## Finding the share of Ti replaced by Hf at which TiC (rock salt) reaches a target lattice parameter a

At which share of Ti replaced by Hf does the lattice parameter a of TiC (rock salt) come to 4.3032 Å, within 0.0200 Å? This was determined from PBEsol calculations in VASP. Only the settings 0, 33.3, 66.7 and 100 % are accessible in the present set of runs.

We started at 100 %, which gives 4.6052 Å.

66.7 % was tried next, because the first run, made at the end of the range of settings, gave a value that was too high and left candidates on one side only. It gave 4.5142 Å.

Continuing beyond the previous setting to 0 % gives 4.2946 Å.

The result agrees with the target of 4.3032 Å within the tolerance, so the search stopped here.